### The density of states near the Fermi level of crystals of space group Pm: picking a crystal that meets a target

We are looking for a density of states near the Fermi level of 0.505 states/eV per atom, within 0.020 states/eV per atom, among 12 crystals of space group Pm. The density of states near the Fermi level is calculated for one crystal at a time, with PBE in the unnamed plane-wave code.

From earlier calculations we already know the mean nearest-neighbour distance of every candidate:

| candidate | mean nearest-neighbour distance (Å) |
|---|---|
| Ni3RuSi4 | 2.3243 |
| TiPt3Si4 | 2.4637 |
| AlCu3Ag3Sn | 2.6961 |
| Ni2Pt2Si3Ge | 2.3776 |
| TiNb3Ru5W | 2.6316 |
| HfTiNb3Ru5 | 2.6738 |
| Zr2TiNiSi4 | 2.5060 |
| Co2NiPtSi4 | 2.3021 |
| TaCo3Ir3Mo | 2.6010 |
| NiPdSiGe | 2.3793 |
| PtRu3Si3Ge | 2.4480 |
| Ni4SiGe3 | 2.3367 |

For crystals of space group Pm, earlier results show the mean nearest-neighbour distance and the density of states near the Fermi level mostly rising together, so a larger mean nearest-neighbour distance suggests a higher density of states near the Fermi level. That guides our choice. Our first calculation is for TiPt3Si4, and it gives a density of states near the Fermi level of 0.568 states/eV per atom. Too high a result points to a smaller mean nearest-neighbour distance, and PtRu3Si3Ge, at 2.4480 Å, is calculated next, yielding 0.497 states/eV per atom. The result is close enough, so the search can stop here with this crystal.